Finding a chosen band gap among crystals of four elements

This entry searches 9 crystals of four elements for one with a band gap of 6.44 eV, within 0.20 eV. Each candidate is calculated in turn with PBE0@PBE in GPAW 26.7.0. All calculations start from structures that had already been relaxed with LDA. To guide the choice, the mean atomic mass is known for all candidates:

```
candidate          mean atomic mass (u)
SrCaZr2O6 (Imm2)                   40.6
Zn6Te3SeS2 (Cm)                    76.5
Y2HfSiO7 (Cm)                      45.1
ZnCdHgS3 (Imm2)                    79.1
BeCdTeSe (Pmm2)                    82.0
SrCaHf2O6 (Amm2)                   58.1
Lu2GaBiO6 (P-6m2)                  72.5
ZrSnPb2O6 (R3m)                    72.0
Li2TaNbN4 (C2/m)                   43.0
```

The choice here is guided by earlier results for crystals of four elements, where a higher mean atomic mass has mostly come with a smaller band gap.

First up is Y2HfSiO7, with a result of 7.24 eV. Since the result is above the target, a crystal with a higher mean atomic mass comes next. SrCaHf2O6, at 58.1 u, gives 6.49 eV. So this is the crystal in question, and the search stops after two runs.